Calculations with SevenNet-l3i5 in SevenNet were made one candidate at a time to find which of 12 crystals that contain aluminium had a formation energy of -2.215 eV/atom, with a tolerance of 0.080 eV/atom. For every candidate, the mean atomic mass had been known beforehand. The values are given below.

| candidate | structure | mean atomic mass (u) |
|---|---|---|
| AlGa3TeSeS2 | P1 | 63 |
| LiAlTe2 | R-3m | 72 |
| Al4CoNi2Rh | Pmmm | 48 |
| Al2InCuO4 | P-6m2 | 37 |
| TaAl3 | I4/mmm | 65 |
| Ti4AlMo2Sn | R-3m | 66 |
| Na2AlGaO4 | C2/m | 26 |
| AlIn4Sb5 | R3m | 110 |
| Al5Sn2 | I4/mmm | 53 |
| TiAl2 | I4_1/amd | 34 |
| CsAlSiO4 | Pna2_1 | 36 |
| TaAl5CuW | P4/mmm | 70 |

In choosing among the candidates, use was made of earlier results for crystals that contain aluminium: those with a higher mean atomic mass had mostly shown a higher formation energy. For LiAlTe2, the first candidate, the formation energy was -0.599 eV/atom. As the value was above the target, TiAl2 was calculated next, having a lower mean atomic mass, 34 u. It gave -0.467 eV/atom. With TiAl2, the search moved away from the target, contrary to the rule of thumb. The mean atomic mass clearly did not account for everything, and the search continued. As the value was above the target, Na2AlGaO4 was calculated next, having a lower mean atomic mass, 26 u. It gave -2.167 eV/atom. This crystal matched the target, and the search was complete after three runs.